Strain along [001] under uniaxial stress as a control parameter for the density of ZrPdSi2 (Pmn2_1)

Aim of this experiment: find the strain along [001] under uniaxial stress that brings the density of ZrPdSi2 (Pmn2_1) to 6.78 g/cm³ (tolerance 0.01 g/cm³). Method: PET-MAD-S 1.6, as implemented in UPET. Each run must use one of the settings -1, 0, +1 and +2 %. Other settings are not available.

We start at 0 % and obtain 6.75 g/cm³.

Known from physics: stretching a crystal usually lowers its density. With the current value too low, the search moves to −1 % and obtains 6.78 g/cm³. With this, the target of 6.78 g/cm³ is met within the tolerance, and the search stops.